Effect of pressure on the band gap of WS3 (P4/ncc)

At which pressure does the band gap of WS3 (P4/ncc) reach 0.85 eV, within 0.05 eV? Calculations with MS2 in VASP answer this question. All calculations use structures relaxed beforehand with PBEsol. Only the following settings are available for the runs: 0, 1.5, 3 and 6 GPa.

At 0 GPa, the first run gives 0.99 eV. A value that is too high, from a first run at an extreme setting, leaves settings on one side only. Next in line was 1.5 GPa, which gave 0.87 eV. Since the result falls within the tolerance of the target, the search ends.